At which strain along [001] under uniaxial stress does the volume per atom of BaTiO3 (cubic perovskite) come to 12.79 Å³, within 0.01 Å³? This is determined here by calculations with rigid-ion Morse, carried out in LAMMPS 22 Jul 2025. Only the settings -1, 0, +1 and +2 % were available for the runs.

We start at 0 %, where the calculation yields 12.82 Å³. At this point the result is too high. It is known that stretching a crystal usually gives it more volume. This points the search toward -1 %, where the value is 12.79 Å³. This meets the target of 12.79 Å³ within the tolerance, so the search stops after two runs.